### Selecting among films that contain gallium by their band gap

Which of 13 films that contain gallium has a band gap of 1.42 eV, within 0.10 eV? The band gap was calculated for one candidate at a time with PBE in VASP.

Values of the mean nearest-neighbour distance from earlier calculations are available for all candidates and are shown in the table.

```
candidate           crystal structure                     film  mean nearest-neighbour distance (Å)
GaIn2Sb3(100)                   I-4m2                    6.9 Å                                 2.79
Al2GaP3(11-20)                   P3m1                    7.8 Å                                 2.35
La3Al2Ga3Sn(100)                    –  13 Å, Sn at the surface                                 2.87
Al2GaP2N(100)                   I-4m2                    3.7 Å                                 2.08
GaCuPCl(11-20)                    R3m                    7.7 Å                                 2.24
Al2Ga2InSb5(11-20)                R3m                    6.7 Å                                 2.71
Al5GaAs4P2(010)                    Cm                   18.0 Å                                 2.41
Ga2In3P5(001)                       –  14 Å, Ga at the surface                                 2.62
Ga4As3P(010)                       Cm                    8.0 Å                                 2.42
Ga2Ni3Sb2(110)                   C2/m                   10.9 Å                                 2.42
GaAu(100)                        Pnma                   12.4 Å                                 2.65
MgScGaO4(11-20)                   R3m                    6.7 Å                                 1.94
AlGaO3(10-11)                     R-3                    4.1 Å                                 1.85
```

For films that contain gallium, earlier results indicate that the band gap is mostly smaller where the mean nearest-neighbour distance is larger. The choice of candidates follows this tendency.

A first calculation on La3Al2Ga3Sn(100) yields 0.00 eV. To raise the result, a candidate with a smaller mean nearest-neighbour distance is needed. Ga4As3P(010), at 2.42 Å, gives 1.12 eV. The last two results define a straight line. It reaches the target at a mean nearest-neighbour distance of about 2.30 Å. Among those left, Al2GaP3(11-20) is closest, at 2.35 Å, and gives 1.38 eV. Since the value is within the tolerance, this crystal is identified as the one sought, and no further candidates need to be examined.